**RbYS2 (R-3m): finding the right biaxial strain in the (11-20) plane for a target minimum optical phonon frequency**

At which biaxial strain in the (11-20) plane does the minimum optical phonon frequency of RbYS2 (R-3m) come to 63.90 cm⁻¹, give or take 0.70 cm⁻¹? We answer this with PBE runs in GPAW 26.7.0. The available settings are limited to -2, -1, 0, +1 and +2 %, and the answer must be sought among these.

At 0 % the first run comes out at 72.62 cm⁻¹. That is too high, and one run doesn't show which way to go, so we tried +2 % next. It gives 63.64 cm⁻¹. That is within the tolerance, so the search stops here after two runs.